Using PBE in GPAW, we vary the thickness of a film with (10-11) faces for CaSi2 (R-3m) until its density of states near the Fermi level comes to 0.53 states/eV per atom, within 0.01 states/eV per atom. Structure relaxation had been done separately, with PBEsol. Keep in mind that runs can be done only at 9.7, 12.9, 16.1 and 19.4 Å.

Our first run is at 16.1 Å. It yields 0.35 states/eV per atom. The value is below the target. Since one run gives no direction, we try 12.9 Å next, which gives 0.41 states/eV per atom.

The last step went the right way but not far enough, so we go further, to 9.7 Å. It gives 0.54 states/eV per atom. This is within the tolerance, so the search ends here.

Here is the full list of runs, kept in the order in which they were made.

| thickness (Å) | DOS within 0.2 eV of the Fermi level (states/eV per atom) |
|---|---|
| 16.1 | 0.35 |
| 12.9 | 0.41 |
| 9.7 | 0.54 |